I want the biaxial strain in the (001) plane at which LiCrRu2 (Heusler) has an in-plane stress of 1.27 GPa, to within 0.30 GPa. To find it, I run PBE calculations in VASP. I can only carry out calculations at -1, -0.5, +0.5 and +1 % and at no other setting.

At -1 % I obtain -2.91 GPa.

+0.5 % is the next setting I try, because the value is too low and more stretching needs more tensile stress. It yields 1.42 GPa. That is close enough to the target of 1.27 GPa, and I stop.